**Finding the biaxial strain in the (010) plane that gives V2Zn2O7 (C2/m) the wanted volume per atom**

At what biaxial strain in the (010) plane does the volume per atom of V2Zn2O7 (C2/m) come to 12.179 Å³, to within 0.010 Å³? I looked for it with PBEsol, run in Quantum ESPRESSO 7.5. I can only run it at 0, +1, +2 and +3 %.

I started at 0 %. That gives 11.999 Å³. The current value is too low. The relevant fact here is that stretching a crystal usually gives it more volume. Following it, the next setting is +2 %. That run gives 12.178 Å³. That is close enough to the target of 12.179 Å³, and I stopped there.